Setting the effective hole mass of Na3SbS4 (I-43m) by pressure

Target: an effective hole mass of 0.998 mₑ ± 0.005 mₑ for Na3SbS4 (I-43m). Setting varied: pressure. Method: GLLB-SC in GPAW. Lattice parameters and atomic positions were fixed at the values from an r2SCAN relaxation. Runs are available only at 0, 0.5, 1 and 2 GPa.

At 0 GPa, the starting point, the result is 1.109 mₑ. A run at one limit of the range gave a value that is too high. The search can only move inward from there. Next comes 1 GPa, with a result of 1.048 mₑ. A straight line through the last two runs reaches the target at about 1.82 GPa. The nearest available setting, 2 GPa, gives 1.000 mₑ. This is within the tolerance, and the search ends.